In this example we search among 11 crystals that contain rhodium. The goal is a volume per atom of 13.776 Å³, within 0.200 Å³. We run SCAN calculations in VASP, one candidate after another. The mean atomic mass does not need to be calculated. The table below gives it for every candidate.

| candidate | mean atomic mass (u) |
|---|---|
| RhRu3 (Cu3Au type) | 101.53 |
| Ag3Rh (Cu3Au type) | 106.63 |
| TiRh3 (Cu3Au type) | 89.15 |
| RhGe (CsCl type) | 87.77 |
| NaRhO2 (R-3m) | 39.47 |
| Al2NiRh (Heusler) | 53.89 |
| RhIr (P4/mmm) | 147.56 |
| RhW (WC type) | 143.38 |
| TaRh (P4/nmm) | 141.93 |
| Li2AlRhO4 (P-3m1) | 25.97 |
| LiAl2Rh (Heusler) | 40.95 |

For crystals that contain rhodium, a higher mean atomic mass mostly goes with a larger volume per atom. Earlier results show this. It helps us pick the next candidate. The first candidate is RhW. Its volume per atom comes out as 14.366 Å³. This result is too high. So we pick a crystal with a lower mean atomic mass. We choose TaRh, whose mean atomic mass is 141.93 u. It gives 15.797 Å³. The result for TaRh moved away from the target. This goes against the rule of thumb. So the mean atomic mass is not all that counts. We continue the search. With the result above the target, I move to TiRh3, whose mean atomic mass of 89.15 u is lower. The calculation gives 13.698 Å³. That is a match. The crystal meets the target of 13.776 Å³, and the search ends after three runs.